We calculate the effective electron mass of 11 crystals that contain zinc one by one with LDA in CP2K until one lands within 0.01 mₑ of 0.31 mₑ. The following table gives the minimum direct gap of the candidates, taken from earlier calculations.

| candidate | structure | minimum direct gap (eV) |
|---|---|---|
| ZnCd7S8 | P3m1 | 0.96 |
| ZnSiO3 | R32 | 3.88 |
| MgZn3O4 | P3m1 | 1.11 |
| MgZnPI | Pmm2 | 1.90 |
| Mg3Zn2O5 | R-3m | 2.39 |
| ZnGa2Se4 | I-4 | 1.38 |
| Zn3Cd3SeS5 | P3m1 | 1.04 |
| MgZn2Se3 | P3m1 | 1.35 |
| Zn5TeSeS3 | Imm2 | 1.11 |
| Zn5Te4S | R3m | 0.45 |
| MgZnBrN | R3m | 1.24 |

The choice draws on earlier results for crystals that contain zinc: where the minimum direct gap is larger, the effective electron mass is mostly larger as well.

The first candidate is ZnGa2Se4, with an effective electron mass of 0.12 mₑ. The result falls short of the target. We move to a larger minimum direct gap and take Mg3Zn2O5 (2.39 eV), which yields 0.31 mₑ. The result lies within the tolerance, so this is the crystal we look for, found after two runs.